# Search among crystals that contain indium for a specified band gap

The question addressed here is which of 12 crystals that contain indium reaches a band gap of 2.643 eV, with a tolerance of 0.200 eV. It is answered by calculating the band gap with HSEsol in the unnamed plane-wave code, candidate by candidate. Relaxation of the crystal structures had been carried out beforehand with PBE.

The following table lists the candidates together with their mean atomic mass, which is already known.

| candidate | mean atomic mass (u) |
|---|---|
| GaIn2P3 (Imm2) | 65.4 |
| Sc3InN4 (I4/mmm) | 38.2 |
| GaInSb2 (R3m) | 107.0 |
| InCuSe2 (I-42d) | 84.1 |
| InAlN2 (Cm) | 42.5 |
| InAuSb2 (R3m) | 138.8 |
| Ga3InN4 (P3m1) | 47.5 |
| YInO3 (R32) | 50.3 |
| InBO3 (R-3c) | 34.7 |
| AlInO3 (R3) | 38.0 |
| ZnIn2O4 (spinel) | 51.3 |
| AlIn2N3 (Cmc2_1) | 49.8 |

In earlier results for crystals that contain indium, those with a higher mean atomic mass have, for the most part, a smaller band gap. The selection of candidates takes this into account.

1. InBO3 is taken as the starting candidate, and its band gap is found to be 4.247 eV.
2. Too high, so GaIn2P3 is tried next, with a higher mean atomic mass of 65.4 u. Its result is 1.371 eV.
3. A straight line through the last two results puts the target at a mean atomic mass of about 51.8 u. Among the remaining candidates, ZnIn2O4 comes nearest, with 51.3 u, and it gives 2.617 eV.

The result is within the tolerance, and the search ends with this crystal.